The aim is to set the biaxial strain in the (100) plane so that YScInN3 (I4mm) reaches a minimum direct gap of 0.55 eV, to within 0.01 eV. Calculations with LDA in ABINIT 10.8.3 are used for this. The geometries come from an earlier relaxation with PBE. The available settings are -3, -2, -1 and 0 %. No others can be run.

Run one, at 0 %, returns 0.60 eV.

Starting at an extreme setting gave a value that was too high. Only one direction is now open. The next run uses -1 % and returns 0.55 eV. That is close enough to 0.55 eV. The search stops after two runs.